The target was a minimum optical phonon frequency of 86.8 cm⁻¹, with a tolerance of 3.0 cm⁻¹, and the candidates were 13 crystals of space group C2 that contain germanium. Each run used SevenNet-0 in SevenNet and covered a single candidate. Each candidate's volume per atom had been calculated earlier. The values were as follows.

| candidate | volume per atom (Å³) |
|---|---|
| Mg10GeBi | 22.90 |
| TiNbSi3Ge | 15.01 |
| ZrSi3Ge2N8 | 11.30 |
| K2GeSnO4 | 17.76 |
| Si2GeSnO8 | 16.31 |
| Hf2Si3Ge | 16.48 |
| Si3Ge3N8 | 10.62 |
| TaVSi2Ge2 | 14.87 |
| CdSi2GeO7 | 11.26 |
| ZrTaSi2Ge2 | 16.44 |
| HfTaSi2Ge2 | 16.24 |
| Si3Ge2SnN8 | 11.28 |
| Ta2Si3Ge | 15.27 |

Earlier data on crystals of space group C2 that contain germanium showed a larger volume per atom mostly paired with a lower minimum optical phonon frequency. The next candidate was chosen with this in mind. A first run was made for Mg10GeBi, giving 40.4 cm⁻¹. The last value fell short of the target, so K2GeSnO4, with its smaller volume per atom of 17.76 Å³, was calculated next, giving 50.0 cm⁻¹. Since the value was below the target, the search moved to a smaller volume per atom with TaVSi2Ge2, at 14.87 Å³, which gave 87.0 cm⁻¹. This crystal met the target within the tolerance, and the search ended after three runs.